A search through crystals of space group P-3m1 for a wanted value of effective hole mass

We look for a crystal with an effective hole mass of 1.537 mₑ, give or take 0.060 mₑ, among 10 crystals of space group P-3m1. The calculations use LDA in GPAW 26.7.0 and are done for one candidate at a time. A relaxation with PBEsol preceded these calculations and provided the crystal structures. The table below lists the band gap for each candidate, taken from earlier calculations.

| candidate | band gap (eV) |
|---|---|
| Mg3P2 | 1.09 |
| Pb2SeS | 1.02 |
| KLiNb2Se4 | 0.59 |
| YAl2InO6 | 2.63 |
| BaSr2Ti3O9 | 1.78 |
| BaMg2Bi2 | 0.56 |
| Ba3HfTi2O9 | 2.10 |
| YGa2InO6 | 1.86 |
| BaMg2Sb2 | 0.80 |
| Ba3Hf2TiO9 | 2.57 |

We can be guided by a trend seen before in crystals of space group P-3m1: those with a larger band gap mostly have a larger effective hole mass. We start with Mg3P2. The calculation gives 0.290 mₑ. We are below the target, so we move to YAl2InO6, with a larger band gap of 2.63 eV. Its result is 1.637 mₑ. From a straight line through the last two results we estimate a band gap of 2.52 eV. The nearest candidate left is Ba3Hf2TiO9, with 2.57 eV, giving 1.154 mₑ. The last step is to compare the remaining candidates with the range the search now calls for. By the search rule and the results so far, a band gap between 2.57 eV and 2.63 eV is needed to reach 1.537 mₑ. None of the untried candidates has one. With three runs made in total, the search ends, and the closest result belongs to YAl2InO6, with 1.637 mₑ.